# Finding the biaxial strain in the (001) plane that gives HfTiO4 (Pnc2) the wanted in-plane stress

The question addressed here is at which biaxial strain in the (001) plane the in-plane stress of HfTiO4 (Pnc2) reaches 7.871 GPa, within 0.800 GPa, and calculations with MACE 0.3.16 at the MACE-MPA-0 level are used to answer it. Only the settings -2.4, -1.2, +1.2 and +2.4 % are accessible to the calculations, which restricts the comparison to these points.

The first run, at +1.2 %, gives 3.907 GPa. The result so far was too low, and since more stretching needs more tensile stress, the next run used +2.4 %, which gave 7.813 GPa. As this result falls within the tolerance around the target of 7.871 GPa, the search stopped at this point.